I looked for the biaxial strain in the (0001) plane at which the mean nearest-neighbour distance of In6Sb2As3P (P3m1) hits 2.650 Å (tolerance 0.002 Å), using PET-MAD-S 1.6 in UPET. Runs are only available at -3.6, -2.4, -1.2 and 0 %.

First run at 0 %, result 2.658 Å.

Stretching a crystal usually moves its atoms apart. With the current value too high, that points to -2.4 %, and the run there gives 2.639 Å.

A straight line through the last two runs reaches the target at about -1.0 %. The nearest available setting is -1.2 %, which gives 2.651 Å.

That is close enough, so the search stops after three runs.